I want to know at what number of layers the minimum direct gap of WSeS (P-3m1) comes to 1.849 eV, within 0.005 eV, and I determine this from LDA calculations run in GPAW 26.7.0. I can run the calculation at 1, 2, 3 and 4 layers and at no other setting.

The first run, at 4 layers, gives 1.795 eV.

I began at one end of the available settings. The value was too low, so the only settings left to try were on one side, and I continued with 3 layers. It gave 1.799 eV.

Closer, but still short of the target. Going further, to 1 layer, gives 1.886 eV.

The target lies between the results at 1 layer and 3 layers, so I ran 2 layers next. It gives 1.851 eV.

This is close enough to the target of 1.849 eV, and the search ends after four runs.

The table below lists every run described above, in the order I made them.

| layers | minimum direct gap (eV) |
|---|---|
| 4 | 1.795 |
| 3 | 1.799 |
| 1 | 1.886 |
| 2 | 1.851 |